The target is a minimum direct gap of 1.789 eV for GaAuCl4 (C2/m), with an accepted deviation of 0.010 eV. The required pressure is found from a series of r2SCAN+rVV10 calculations in VASP. Prior to these calculations, all structures were relaxed with PBE+D3(BJ). Runs are possible at the following settings only: 0, 0.5, 1 and 2 GPa.

Starting at 0.5 GPa, the first result is 1.754 eV. Because a single run gives no indication of how the setting should be changed to raise the value, a second run is performed at 2 GPa. The result is 2.784 eV.

The runs at 0.5 GPa and 2 GPa lie on either side of the target, so an intermediate setting of 1 GPa is used. This gives 1.783 eV. This result is accepted as within the tolerance, and the search is concluded.